# Minimum direct gap as a selection criterion for crystals that contain zirconium

A crystal is sought among 14 crystals that contain zirconium whose minimum direct gap lies within 0.09 eV of 3.51 eV. The candidates are calculated in turn with HSE06, run in the unnamed code. Structural relaxation preceded the calculations and was done with r2SCAN.

The mean atomic mass of each candidate is already known and listed below.

| candidate | structure | mean atomic mass (u) |
|---|---|---|
| ZrHfPb2O6 | P4/mmm | 78 |
| Zr3HfO8 | C222 | 48 |
| Zr4HfO10 | Immm | 47 |
| ZrO2 | rutile | 41 |
| ZrSnPb2O6 | Fm-3m | 72 |
| Zr3HfO8 | I4/mmm | 48 |
| ZrSn2Pb3O9 | Cmmm | 73 |
| ZrTi3O8 | Pm | 30 |
| ZrGeO4 | I4_1/a | 38 |
| Zr2Pb3O7 | I4/mmm | 76 |
| ZrGeO4 | Pmn2_1 | 38 |
| Ba3Zr2O7 | I4/mmm | 59 |
| ZrHf2Pb3O9 | Cmmm | 81 |
| Ba2ZrTiO6 | P4/mmm | 51 |

For crystals that contain zirconium, earlier results suggest that a higher mean atomic mass usually comes with a smaller minimum direct gap, so the choice follows that trend.

The search begins with ZrTi3O8, and the result is 4.81 eV. The value is too high. Moving to a higher mean atomic mass, we calculate Ba2ZrTiO6, whose mean atomic mass is 51 u, and obtain 3.84 eV. The last two points, taken on a straight line, give about 58 u as the mean atomic mass for the target. The nearest remaining crystal is Ba3Zr2O7, at 59 u, and it yields 4.85 eV. The rule of thumb fails for Ba3Zr2O7, whose result moved away from the target. The mean atomic mass is a guide, not a complete description, and further candidates are needed. A candidate with a higher mean atomic mass should bring the value down. The next one is ZrHf2Pb3O9, whose mean atomic mass is 81 u, and it gives 3.50 eV. This crystal is the one sought, and the search ends.